I searched 12 crystals that contain fluorine for a transverse speed of sound of 3.1 km/s, allowing 0.1 km/s either way, calculating one candidate at a time with PBEsol in VASP.

The mean atomic mass of each candidate was already known. I list it below.

```
candidate  structure  mean atomic mass (u)
Rb4I3F         Pm-3m                    93
K2MgF4        I4/mmm                    25
Cs2CdPbF6      Fm-3m                    70
CdPtF6           R-3                    53
Cs2HF         P4/mmm                    71
CaHgF4        P4/mmm                    53
CsNaGeF6       F-43m                    38
BaPb3F8        Pm-3m                    76
RbSrCO3F       P-6m2                    36
Tl2SiF6        Fm-3m                    61
Na2HF         P4/mmm                    16
CsGaF4         I-4m2                    46
```

For crystals that contain fluorine, the earlier data suggest a pattern: the mean atomic mass and the transverse speed of sound mostly move in opposite directions. So when I needed a lower transverse speed of sound, I looked at candidates with a higher mean atomic mass. I started with Cs2HF, whose transverse speed of sound came out as 1.5 km/s. The result was below the target, so the next run was K2MgF4, with its lower mean atomic mass of 25 u. It gave 3.1 km/s. This crystal is the one I was looking for, so the search ends here.